For Nb2SeS3 (single layer), we look for the biaxial strain in its plane at which the mean nearest-neighbour distance comes to 2.5024 Å, within 0.0020 Å. Each run is a calculation with r2SCAN in VASP. Calculations are available only at the following settings: 0, +1.2, +2.4 and +4.8 %.

Our starting point is +1.2 %, which gives 2.5125 Å. The value so far is too high. Since stretching a crystal usually moves its atoms apart, the next setting should lie on the side this indicates, so we try 0 %. It gives 2.5025 Å. The result lies within the tolerance, so no further runs are needed.